Calculations with PBE in ABINIT are used to locate the share of Hf replaced by Zr at which HfB2 (P6/mmm) has a volume per atom of 10.288 Å³, within 0.020 Å³. Calculations are available only at 0, 33.3, 66.7 and 100 %.

At 66.7 %, the starting point, the value is 10.187 Å³.

The result lies below the target. To find out which way to move, a second run is made at 100 %, giving 10.295 Å³.

The result is close enough to 10.288 Å³ to lie within the tolerance, so the search stops here.

An interpolation between the calculated points puts exactly 10.288 Å³ at about 97.8 %.